The biaxial strain in its plane is varied until the mean nearest-neighbour distance of W2Se3S (single layer) comes to 2.479 Å, within 0.001 Å. The runs use PBE in the unnamed code. The search is limited to the settings -2, -1, 0, +1 and +2 %, since runs are possible there and nowhere else.

The first run, at 0 %, gives 2.481 Å. The current result is too high, and stretching a crystal usually moves its atoms apart. The search therefore continues with -2 %, which gives 2.469 Å.

Since the target falls between the values at -2 % and 0 %, the next setting is -1 %. It gives 2.475 Å. Both -1 % and 0 % fall outside the tolerance, although the target of 2.479 Å lies between their results. They are neighbours, so no setting remains between them. The nearest result is that of 0 %, 2.481 Å. A straight line through the two results meets the target near -0.3 %.